Among 10 crystals that contain strontium, which one has a maximum zone-centre phonon frequency without LO shift of 474.46 cm⁻¹, within 20.00 cm⁻¹? To answer this, we calculate the maximum zone-centre phonon frequency without LO shift with PBEsol in the unnamed plane-wave code, one candidate after another.

For each candidate, the bulk modulus has already been calculated. We collect these values here.

<table>
<tr><th>candidate</th><th>structure</th><th>bulk modulus (GPa)</th></tr>
<tr><td>SrMg2AlIn</td><td>I4mm</td><td>40</td></tr>
<tr><td>Sr2HfSiO6</td><td>Fm-3m</td><td>197</td></tr>
<tr><td>SrHfO3</td><td>cubic perovskite</td><td>171</td></tr>
<tr><td>Sr2MnSnO6</td><td>P-3m1</td><td>72</td></tr>
<tr><td>SrCaSb</td><td>I4/mmm</td><td>34</td></tr>
<tr><td>SrCu2S2</td><td>I4/mmm</td><td>81</td></tr>
<tr><td>SrReTeO6</td><td>P312</td><td>89</td></tr>
<tr><td>Sr2Sb2S3O2</td><td>C2/m</td><td>49</td></tr>
<tr><td>SrCaMg4Sb4</td><td>P2/m</td><td>42</td></tr>
<tr><td>BaSrTiNbO6</td><td>F-43m</td><td>183</td></tr>
</table>

Earlier results for crystals that contain strontium show a pattern. Those with a higher bulk modulus mostly have a higher maximum zone-centre phonon frequency without LO shift. This guides the choice of candidates.

First, SrCaMg4Sb4 is calculated. Its maximum zone-centre phonon frequency without LO shift is 264.26 cm⁻¹.

The result lies below the target. We therefore turn to a crystal with a higher bulk modulus: SrReTeO6, at 89 GPa. Its value is 702.86 cm⁻¹.

A straight line through the two latest results suggests a bulk modulus of about 65 GPa. Since Sr2MnSnO6 lies nearest, at 72 GPa, it is calculated next. The value is 643.56 cm⁻¹.

The value is too high. A lower bulk modulus is called for, so Sr2Sb2S3O2 comes next (49 GPa). The result is 621.67 cm⁻¹.

This search closes without a result after four runs. Its guiding rule and the values found so far point to a bulk modulus above 42 GPa and below 49 GPa. No candidate left untried lies in that window. The best approach was 621.67 cm⁻¹, for Sr2Sb2S3O2.